# Search over the number of layers for a specified ionisation energy in InS (P6_3/mmc)

At what number of layers does the ionisation energy of InS (P6_3/mmc) reach 6.93 eV, to within 0.03 eV? This is answered with a series of HSE06 calculations in VASP 6.6.1. The crystal structures were relaxed beforehand with PBE+D3(BJ). The permitted settings are fixed at 1, 2, 3 and 4 layers, and no other values can be requested.

We start at 2 layers, which gives 6.61 eV.

Since the value is too low and one run gives no sense of direction, 3 layers is tried next. The result is 6.39 eV.

The last step went the wrong way, so the next run is at 1 layer, on the other side. It gives 6.95 eV.

That is within the tolerance of the target value, and no further runs are needed.